### Crystals that contain calcium: search by formation energy

This page follows a search among 12 crystals that contain calcium for a formation energy of −2.686 eV/atom, within 0.100 eV/atom. Each candidate gets its own PBEsol calculation in Quantum ESPRESSO. The following table gives the volume per atom of the candidates, taken from earlier calculations.

```
candidate      structure  volume per atom (Å³)
BaCaHf2O6           Pmm2                 14.05
CaHfN2          I4_1/amd                 12.67
SrCaScTcO6         F-43m                 12.35
Ca6As2IBr3Cl2       Pmm2                 28.68
CaTi2SnO6           Pmm2                 12.90
CaZnAg              C2/m                 21.06
CaTi2PbO6         P4/mmm                 11.69
CaSi2          CdI2 type                 20.77
SrCa6Sn           P4/mmm                 36.38
BaCaPdO3            C2/c                 15.27
NaCaP              P-62m                 22.18
CaHgF4              Cmmm                 16.23
```

We choose candidates using a trend from earlier results for crystals that contain calcium: where the volume per atom is larger, the formation energy is mostly higher.

We begin with CaSi2 and obtain a formation energy of −0.411 eV/atom.

Since the value is too high, we try CaTi2PbO6, which has a smaller volume per atom (11.69 Å³). It gives −2.797 eV/atom.

A straight line through the last two results puts the target at a volume per atom of about 12.11 Å³. Of the crystals left, SrCaScTcO6 comes nearest, with 12.35 Å³. It gives −2.689 eV/atom.

This is the crystal we look for, and no further candidates are needed.